The task is to find the biaxial strain in its plane that brings the mean nearest-neighbour distance of GeSe (single layer) to 2.5034 Å, within 0.0004 Å. Calculations with PBEsol in GPAW 26.7.0 answer it. At present the workflow accepts just the settings 0, +0.75, +1.5 and +3 %.

At 0 %, the first calculation yields 2.5061 Å.
At the outermost setting the first run gives a value that is too high. The remaining candidates all lie on one side, and the next run, with +0.75 %, gives 2.5035 Å.
The value is close enough to 2.5034 Å, so no further runs follow.